The aim is to find the strain along [001] under uniaxial stress at which CrPtS4 (P2/m) attains a mean nearest-neighbour distance of 2.3731 Å (tolerance 0.0005 Å). Calculations with rev-vdW-DF2 in VASP are used to answer this. The runs were restricted to -1.5, -0.75, 0, +0.75 and +1.5 %, and no other settings can be evaluated.

A first calculation is made at 0 %, with the result 2.3694 Å. At this stage the result is too low. It is known that stretching a crystal usually moves its atoms apart. The search therefore moves to +1.5 %, where the value is 2.3745 Å. On a linear estimate from the last two runs, about +1.09 % is required. The run at +0.75 %, closest to this, gives 2.3719 Å. The results for the adjacent settings +0.75 % and +1.5 % enclose the target of 2.3731 Å, yet both lie outside the tolerance. The search thus ends without a match. The better of the two is +0.75 %, at 2.3719 Å. Linear interpolation between the results indicates a crossing at about +1.10 %.